Worked example: choosing among crystals that contain aluminium by band gap

The task is to pick from 12 crystals that contain aluminium the one whose band gap comes within 0.10 eV of 1.03 eV. Calculations with HSE06 in VASP are run for one candidate at a time. We start from structures that had already been relaxed with PBEsol.

We begin with the mean atomic mass, already known for each candidate and collected in the table.

| candidate | structure | mean atomic mass (u) |
|---|---|---|
| AlInBi2 | R3m | 139.94 |
| AlIn2Sb3 | P3m1 | 103.65 |
| Al2Ga3InN6 | P3m1 | 38.50 |
| AlBiO3 | cubic perovskite | 56.79 |
| YAl4N5 | C2/m | 26.69 |
| Al2GaInSb4 | Pmm2 | 90.69 |
| Al2NiS4 | C2/m | 34.41 |
| AlGaIn2Se6 | P-6m2 | 80.02 |
| SrLaAlO4 | I4mm | 45.36 |
| Al4Ga2Sb5N | P3m1 | 72.52 |
| Sc3AlN4 | I4/mmm | 27.23 |
| Sc3AlN4 | P-6m2 | 27.23 |

Earlier results for crystals that contain aluminium show that mean atomic mass and band gap mostly move in opposite directions, so that a higher mean atomic mass tends to go with a smaller value of band gap. We use this to guide the choice among the candidates.

Beginning with Sc3AlN4 (P-6m2), we find 2.18 eV.

The value lies above the target, so the next candidate should have a higher mean atomic mass. We take AlBiO3, with 56.79 u, and obtain 2.82 eV.

The step to AlBiO3 went against the rule of thumb and away from the target. The mean atomic mass alone does not settle the matter, so we go on. Since the result is too high, we choose AlIn2Sb3, whose mean atomic mass of 103.65 u is higher. The calculation gives 1.01 eV.

This is the crystal we were looking for, and it took three runs to find it.